The task: find the biaxial strain in the (001) plane at which ScNbGe2O6 (Amm2) has a density of 4.739 g/cm³, within 0.006 g/cm³. We calculate with PET-MAD-S 1.6 in UPET 0.3.1. Runs are available at -3, -2, -1 and 0 % and at no other setting, so the answer must be one of these.

A first calculation at 0 % gives 4.625 g/cm³. The last value is too low, and stretching a crystal usually lowers its density. So we step to -2 %, where the calculation returns 4.700 g/cm³. A linear estimate from the last two runs points to about -3.0 %. We run at -3 %, the closest setting we have, and get 4.736 g/cm³. With this value inside the tolerance, the search is complete after three runs.